# Searching crystals of space group R-3 that contain oxygen for a given maximum atomic spin moment

Take 10 crystals of space group R-3 that contain oxygen. We're looking for a maximum atomic spin moment of 2.29 μB, to within 0.10 μB. We compute one candidate at a time, with PBE in Quantum ESPRESSO.

Here is what earlier calculations give for the volume per atom of each candidate.

```json
[
  {"candidate": "FeNiC2O6", "volume per atom (Å³)": 9.559},
  {"candidate": "Ca2LaFeO6", "volume per atom (Å³)": 13.518},
  {"candidate": "Cs2LiOs2O6", "volume per atom (Å³)": 26.892},
  {"candidate": "GaFeO3", "volume per atom (Å³)": 10.269},
  {"candidate": "Rb2LiOs2O6", "volume per atom (Å³)": 15.147},
  {"candidate": "Ba2LaIrO6", "volume per atom (Å³)": 16.102},
  {"candidate": "Sr2LaFeO6", "volume per atom (Å³)": 14.251},
  {"candidate": "Na2LiOs2O6", "volume per atom (Å³)": 11.244},
  {"candidate": "LiFePO4", "volume per atom (Å³)": 11.778},
  {"candidate": "K2LiOs2O6", "volume per atom (Å³)": 14.199}
]
```

In crystals of space group R-3 that contain oxygen, earlier results link the two the other way round. A larger volume per atom mostly means a smaller maximum atomic spin moment. We let that steer the choice.

The first run is Rb2LiOs2O6, and it gives 0.24 μB. The value is too low, so we move to a smaller volume per atom. We take GaFeO3 (10.269 Å³) and get 3.67 μB. The straight line through the last two results hits the target near 12.232 Å³ in volume per atom. Of the crystals left, LiFePO4 is nearest, with 11.778 Å³. It comes out at 3.31 μB. That's above the target. We go for a larger volume per atom: Sr2LaFeO6, with 14.251 Å³. Result: 2.35 μB. So this is the crystal we were looking for.